# Adjustment of share of Al replaced by Ga to reach a specified maximum zone-centre vibration frequency for Al3SbAs2 (Imm2)

A target maximum zone-centre vibration frequency of 336 cm⁻¹ for Al3SbAs2 (Imm2), within 1 cm⁻¹, is approached by varying the share of Al replaced by Ga, with each run computed using PBE in the unnamed plane-wave code. Only the settings 0, 16.7, 50 and 83.3 % were accessible to the calculations.

A value of 340 cm⁻¹ results from the initial calculation at 16.7 %.

A value above the target is obtained, so a second point is required to establish the trend. At 83.3 %, 332 cm⁻¹ results.

A linear estimate from the last two runs places the target near 50 %, so the closest available setting, 50 %, is used next and yields 336 cm⁻¹.

The result falls within the tolerance, and the search was terminated at this point.